We search 10 crystals of four elements for a bulk modulus of 186.6 GPa, allowing a tolerance of 6.0 GPa. Each candidate is treated individually with MACE at the MACE-MPA-0 level. Previously calculated values of the volume per atom are available for all candidates and are reported in the table that follows.

```
candidate     structure  volume per atom (Å³)
Y2GaInN4           P2/m                  13.1
Al4In2Sb3As3         Cm                  28.2
HfGeN2O              Cc                  17.1
Sc2AlGaO6         P-6m2                  11.0
HfNb2NiSi4           Pm                  15.0
Fe2GeSeS2            Pc                  14.6
SrCaTi2O6         Fm-3m                  12.0
SrHgPCl            Pmm2                  30.2
Ti2VCrC4           C2/m                   9.2
K2NbRuO6          Fm-3m                  12.8
```

Within crystals of four elements, a larger volume per atom has mostly been found together with a lower bulk modulus in previous results, and this observation informs which candidate is examined next.

The initial candidate, Ti2VCrC4, returns a bulk modulus of 289.4 GPa. This result is too high, so a crystal with a larger volume per atom is chosen next: HfNb2NiSi4, with a volume per atom of 15.0 Å³. It gives 183.7 GPa. Accordingly, this is the crystal in question, and the search ends here.